Among 10 crystals of space group Pmma, the crystal with a density of 4.970 g/cm³, within 0.200 g/cm³, was searched for by calculating candidates individually with r2SCAN in VASP.

The mean atomic mass of every candidate is known in advance and is given in the following table.

| candidate | mean atomic mass (u) |
|---|---|
| Ti2CoPd | 65.3 |
| TiPtSi2 | 74.8 |
| ZrPtSi2 | 85.6 |
| TaMoN2 | 76.2 |
| TiPd | 77.1 |
| HfSnO4 | 60.2 |
| HfPtSi2 | 107.4 |
| LaSc | 91.9 |
| SiC | 20.0 |
| NbAg | 100.4 |

Among crystals of space group Pmma, earlier results show that a higher mean atomic mass generally goes with a higher density. This trend guided the choice of candidates.

For the first candidate, ZrPtSi2, the calculation gave 8.568 g/cm³.

With the result above the target, the search moved to Ti2CoPd, whose mean atomic mass is lower at 65.3 u, and obtained 7.593 g/cm³.

The result lies above the target. The next candidate, HfSnO4, has a lower mean atomic mass (60.2 u) and gave 4.936 g/cm³.

This crystal thus satisfies the target of 4.970 g/cm³ and concludes the search.